**Candidates among crystals of three elements for a wanted maximum zone-centre phonon frequency without LO shift**

The question was which of these 13 crystals of three elements has a maximum zone-centre phonon frequency without LO shift of 601 cm⁻¹, give or take 20 cm⁻¹. I ran the candidates one by one with PBE in the unnamed plane-wave code.

Below is what earlier calculations give for the mean nearest-neighbour distance of each candidate.

```
candidate,mean nearest-neighbour distance (Å)
Mg3TeS2 (P3m1),2.5180
Na2SnCl6 (Fm-3m),2.6979
IrMoO5 (Amm2),1.8943
Mn2HgSn (Pmmm),2.8791
GaAlSb2 (C2/m),2.8595
WSiGe (I4mm),2.6453
Sc2CO (P-6m2),2.1977
TiW5N6 (P-31m),2.1753
Al4GaP5 (Imm2),2.3837
ScInO3 (P6_3/mmc),2.1025
NaGdO2 (I4_1/amd),2.3422
Zr2N2O (P2_1/m),2.0892
BeSO4 (F-43m),1.4957
```

For crystals of three elements, earlier results show a clear trend. A larger mean nearest-neighbour distance usually means a lower maximum zone-centre phonon frequency without LO shift. So I picked candidates with that in mind.

1. Al4GaP5 came first, with a result of 439 cm⁻¹.
2. The result was below the target. So I went to a smaller mean nearest-neighbour distance and chose ScInO3 (2.1025 Å). That gave 612 cm⁻¹.

That matches 601 cm⁻¹ within the tolerance. This is the one. It took two runs.